Question: which of 12 crystals that contain tin reaches an effective hole mass of 1.809 mₑ, within 0.070 mₑ? I answer it one calculation at a time, with LAK in VASP. The geometries come from an earlier PBEsol relaxation. Known band gaps of the candidates, from earlier calculations:

| candidate | structure | band gap (eV) |
|---|---|---|
| CsSnBrCl2 | P4/mmm | 0.72 |
| Mg6SiGeSn | Imm2 | 0.48 |
| CaMoSnO6 | P312 | 2.50 |
| SnPb2TeS2 | Imm2 | 0.42 |
| TiNiSn | half-Heusler | 0.61 |
| SiGeSn2O8 | Cmmm | 2.47 |
| ZrHf2SnO8 | Immm | 3.51 |
| Tl2CuAgSn4P8 | C2 | 0.38 |
| Mg2GeSnO6 | R3 | 4.22 |
| CsSnI2Br | P4/mmm | 0.35 |
| BaHfTiSnO6 | F-43m | 2.83 |
| TiSnPb2O6 | Fm-3m | 3.39 |

Previous results for crystals that contain tin link band gap and effective hole mass. Those with a larger band gap mostly have a larger effective hole mass, and I choose on that basis. The first calculation, for CsSnBrCl2, gives 0.084 mₑ. That is below the target. Next is BaHfTiSnO6, with a larger band gap of 2.83 eV. Result: 0.869 mₑ. Too low a result was obtained, and the next candidate, Mg2GeSnO6, was picked for its larger band gap of 4.22 eV. Its result is 1.924 mₑ. Too high. Moving to a smaller band gap, the next choice is ZrHf2SnO8 (3.51 eV), which yields 1.855 mₑ. So this is the one, and I stop here.